# Screening crystals of space group P4/mmm that contain oxygen for a given shear modulus

To find which of 13 crystals of space group P4/mmm that contain oxygen has a shear modulus of 115.2 GPa within 2.0 GPa, we run MACE-MPA-0 calculations in MACE, one candidate at a time. For reference, the following table lists the formation energy of each candidate, taken from earlier calculations.

| candidate | formation energy (eV/atom) |
|---|---|
| YTiAl2O6 | -2.86 |
| BaEuTi2O6 | -3.26 |
| Eu2ZrTiO6 | -3.28 |
| YScAl2O6 | -3.17 |
| MgZnO2 | -2.14 |
| LaTi2AgO6 | -2.87 |
| TiTa3O8 | -2.69 |
| Y2Sc2O | -1.18 |
| KHf2BiO6 | -2.77 |
| Mg2ZrTiO6 | -2.58 |
| Ba3HfPb2O9 | -2.39 |
| Sr3HfSn2O9 | -2.74 |
| KGdSn2O6 | -2.19 |

For crystals of space group P4/mmm that contain oxygen, a higher formation energy has mostly gone along with a lower shear modulus in earlier results. That trend guides which candidate to try.

The first candidate is YTiAl2O6, with a shear modulus of 105.8 GPa.

Too low, so a lower formation energy is called for. The next choice is YScAl2O6, at -3.17 eV/atom, and it yields 116.1 GPa.

That makes it the crystal the search was after, and it ends after two runs.